At which pressure does the density of GaB3P2N2 (Amm2) equal 3.960 g/cm³, within 0.005 g/cm³? PBEsol calculations in VASP 6.6.1 are used to answer this. Runs are available at 0, 1.5, 3 and 4.5 GPa and at no intermediate or further settings.

A first run at 0 GPa results in 3.857 g/cm³. The result so far is too low. Since pressure raises the density, the next run used 3 GPa, which gave 3.925 g/cm³. Drawing a straight line through the last two points puts the target near 4.5 GPa. The run at 4.5 GPa, the nearest available setting, gives 3.957 g/cm³. This meets the target within the tolerance. The search stops here, with three runs made in total.